Using PBEsol in the unnamed code, we calculate the effective electron mass of 12 crystals that contain cadmium one at a time until one reaches 0.12 mₑ, within 0.01 mₑ. From earlier calculations, each candidate has the following band gap:

| candidate | structure | band gap (eV) |
|---|---|---|
| Ta2ZnCd3N6 | C2/m | 0.9 |
| ZnCdTe2 | P-4m2 | 0.8 |
| Zn2CdHgS4 | R3m | 0.6 |
| K4CdP2 | R-3m | 0.9 |
| MgZn2CdS4 | P3m1 | 1.6 |
| Mg2Zn3CdO6 | P3m1 | 1.3 |
| BeCd2Se3 | Cc | 1.2 |
| Mg3CdO4 | Pm | 1.7 |
| Mg2Zn2CdSe5 | I-4m2 | 1.4 |
| Mg2CdSeS2 | Cmc2_1 | 2.3 |
| Cd4HgS5 | Imm2 | 0.6 |
| In2CdTe4 | I-4 | 0.8 |

For crystals that contain cadmium, earlier results link a larger band gap to a larger effective electron mass in most cases. We let this steer the search. We start with Mg3CdO4, whose effective electron mass comes out at 0.29 mₑ. That is too high, so we turn to a crystal with a smaller band gap: BeCd2Se3, with 1.2 eV. It gives 0.12 mₑ. The result lies within the tolerance of the target, which makes this the crystal we seek.